One candidate at a time, PET-OMAD-S calculations in UPET 0.3.1 are used to find which of 12 crystals that contain antimony reaches a transverse speed of sound of 1.9 km/s, to within 0.1 km/s. For reference, the mean nearest-neighbour distance of each candidate, known from previous calculations, is tabulated here.

```
candidate      structure  mean nearest-neighbour distance (Å)
Al4SbAsP2          I-42m                                2.435
Al2InSb3            Imm2                                2.687
IrSb3               Im-3                                2.622
AlIn2Sb3           I-4m2                                2.747
YNiSb       half-Heusler                                2.716
Al6GaBSb8          P-42m                                2.548
AlBSbP              P3m1                                2.149
B3SbAsP             Imm2                                2.061
Al2InSb3            P3m1                                2.688
AlGa2SbP2          I-4m2                                2.424
CdSnSb2            I-42d                                2.804
Lu2Pt2BiSb           R3m                                2.797
```

The selection was guided by earlier results for crystals that contain antimony, according to which those with a larger mean nearest-neighbour distance mostly have a lower transverse speed of sound.

Starting with IrSb3, a transverse speed of sound of 2.5 km/s is obtained. Above target, hence a candidate with a larger mean nearest-neighbour distance: CdSnSb2 (mean nearest-neighbour distance 2.804 Å) gives 1.9 km/s. With this result the search ends, since this crystal is the one being looked for.